Candidates: 10 crystals that contain barium. Target density of states near the Fermi level: 0.40 states/eV per atom, within 0.01 states/eV per atom. Method: r2SCAN in the unnamed code, one candidate at a time. Structure relaxation used a different method: PBEsol.

Below, each candidate appears with its known mean atomic mass.

| candidate | mean atomic mass (u) |
|---|---|
| BaAlGe (I4_1md) | 79 |
| BaTiGa4 (P6/mmm) | 77 |
| Ba2CrNiO6 (P4/mmm) | 48 |
| BaTiTeO2 (I4mm) | 69 |
| Ba2VMnO6 (P4/mmm) | 48 |
| Ba2VCrO6 (P4/mmm) | 47 |
| BaCaRu2O6 (Pm) | 48 |
| BaPd2As2 (I4/mmm) | 100 |
| BaCo2As2 (I4/mmm) | 81 |
| BaFe2As2 (I4/mmm) | 80 |

Earlier results for crystals that contain barium show a trend. Those with a higher mean atomic mass mostly have a higher density of states near the Fermi level. This guides the choice.

Candidate one is BaFe2As2. Result: 0.59 states/eV per atom. The value lies above the target. A candidate with a lower mean atomic mass is needed. Ba2CrNiO6, at 48 u, gives 0.40 states/eV per atom. This crystal meets the target of 0.40 states/eV per atom. The search stops.